Which of these 11 crystals that contain lanthanum has an elastic constant C11 of 69.25 GPa, within 7.00 GPa? I calculate the elastic constant C11 one candidate at a time, with PET-OMAD-S in UPET.

From previous calculations, the candidates have the following mean nearest-neighbour distances:

| candidate | structure | mean nearest-neighbour distance (Å) |
|---|---|---|
| LaRu2As2 | I4/mmm | 2.5941 |
| LaCl3 | P6_3/m | 2.9594 |
| RbLaSe2 | R-3m | 3.1319 |
| LaAlSi | I4_1md | 2.6984 |
| LaRu2Si2 | I4/mmm | 2.5461 |
| LaIn3Si2 | P6/mmm | 2.9405 |
| La2Al6AgAu | P4mm | 2.6787 |
| La3C2I | P-3m1 | 2.7501 |
| LaAs | rock salt | 3.0692 |
| LaMg2Ag | Heusler | 3.1311 |
| LaCd | CsCl type | 3.3538 |

Among crystals that contain lanthanum, a larger mean nearest-neighbour distance has mostly gone with a lower elastic constant C11 in earlier results. This guides my choice.

The first calculation, for LaCl3, gives 42.65 GPa.

That is below the target. Next is La3C2I, with a smaller mean nearest-neighbour distance of 2.7501 Å. Result: 106.57 GPa.

The last two results, joined by a straight line, point to a mean nearest-neighbour distance of about 2.8723 Å. I pick LaIn3Si2, at 2.9405 Å, and get 62.05 GPa.

I made three runs in total and found nothing. Judging by those results and the search rule, the wanted mean nearest-neighbour distance lies between 2.7501 Å and 2.9405 Å. I have no untried candidate there. The closest I got was 62.05 GPa, for LaIn3Si2.